The task is to find the biaxial strain in the (110) plane at which SnO2 (rutile) has a maximum zone-centre phonon frequency without LO shift of 731.5 cm⁻¹, within 4.0 cm⁻¹. I use LDA calculations in CP2K 2026.2 for it. I can run the calculations at -2, -1, 0, +1 and +2 % and at no other settings.

Starting at 0 %, I get a value of 749.0 cm⁻¹. The value is too high. With only one run I cannot tell the direction, so I try −2 % next and get 792.9 cm⁻¹.

A straight line through the last two runs reaches the target at about +0.8 %. The nearest setting available is +1 %, and it gives 732.0 cm⁻¹. It falls within the tolerance, which ends the search after three runs.